The question for this entry: which of 10 crystals that contain aluminium has a transverse speed of sound of 2.7 km/s, within 0.1 km/s? We calculate the transverse speed of sound with PET-OMAD-S+D3(BJ) in UPET, one candidate at a time. Earlier calculations give the volume per atom for each candidate, as listed below.

```
candidate	volume per atom (Å³)
AlB2Sb3 (C222_1)	20.601
AlSb (zinc blende)	28.197
Al3GaIn2Sb2As4 (C2)	25.649
AlIn3As4 (Pmm2)	25.961
AlGa7In4As6P6 (P1)	22.430
Al4SbAs3 (R3m)	23.624
AlN (wurtzite)	10.278
ScAl4GaIn2N8 (Cm)	12.014
AlGa2Sb3 (I-4m2)	27.736
AlIn3Sb4 (Pmm2)	31.941
```

A useful guide for crystals that contain aluminium: in earlier results, a larger volume per atom mostly came with a lower transverse speed of sound. We choose candidates with this in mind.

Our first calculation is for AlB2Sb3: 3.0 km/s.

The result is above the target. We move to a larger volume per atom and pick AlGa7In4As6P6 (22.430 Å³), which gives 2.6 km/s.

That is close enough to 2.7 km/s, and this crystal is the one we were after.